Matching a wanted Young's modulus within crystals that contain cadmium

Among 14 crystals that contain cadmium, we seek one whose Young's modulus equals 53.8 GPa within 1.0 GPa, evaluating the candidates one after another with PET-OMat-S+D3(BJ) in UPET. The volume per atom of each candidate is known from earlier calculations and is listed in the following table.

```
candidate           volume per atom (Å³)
CdTe (zinc blende)                  34.7
MgCdCl4 (P2/m)                      23.7
Cd5TeSeS3 (Imm2)                    27.6
Cd6Te4SeS (P3)                      31.9
Zn2CdTe2Se (I-4m2)                  28.2
V2Cd2O7 (Fd-3m)                     11.5
CdO (zinc blende)                   16.7
Al3GaCd2Se8 (C2)                    25.4
MgCd2Te2Se (P3m1)                   31.9
CdHg3I8 (P-42m)                     40.2
Zn3CdTe2Se2 (P3m1)                  26.9
Mg2Cd2HgTe5 (C2)                    34.0
ZnCd3S4 (Pmm2)                      23.6
ZnCd3SeS3 (Pmm2)                    24.5
```

Previous results for crystals that contain cadmium suggest that their Young's modulus mostly falls as the volume per atom rises, being lower where the volume per atom is larger. This relation guided which candidates were tried.

Starting with CdHg3I8, the calculated Young's modulus is 15.6 GPa.

To raise the result, we choose a crystal with a smaller volume per atom, CdTe at 34.7 Å³, which gives 26.6 GPa.

A straight line through the last two results puts the target at a volume per atom of about 21.1 Å³. Of the remaining candidates, ZnCd3S4 comes closest (23.6 Å³), and it gives 53.1 GPa.

This is the crystal that was sought, and the search ends here.